### Locating the share of Mg replaced by Zn at which MgWN2 (P6_3/mmc) attains a given band gap

Using VASP 6.6.1 with HSE06, we determine the share of Mg replaced by Zn at which the band gap of MgWN2 (P6_3/mmc) comes to 0.947 eV, allowing a tolerance of 0.030 eV. The geometries were taken from a preceding relaxation with r2SCAN. Runs are limited to 0, 25, 50, 75 and 100 %, and no intermediate settings are available.

The first run, at 0 %, gives 1.617 eV. A value that is too high at the outermost setting leaves only one direction for the search. The next run therefore used 25 %, and the value obtained was 1.398 eV. From the last two runs, a linear estimate puts the target at roughly 76 %. The run at 75 %, the nearest available setting, gives 1.084 eV. Drawing a straight line through the two most recent points gives about 97 % for the target. The closest setting we can use is 100 %, and it yields 0.956 eV. The result is within the tolerance of the target value, so no further runs are needed.

All runs mentioned in this section appear in the table that follows, arranged in the order of their execution.

```
share replaced (%)  band gap (eV)
0                           1.617
25                          1.398
75                          1.084
100                         0.956
```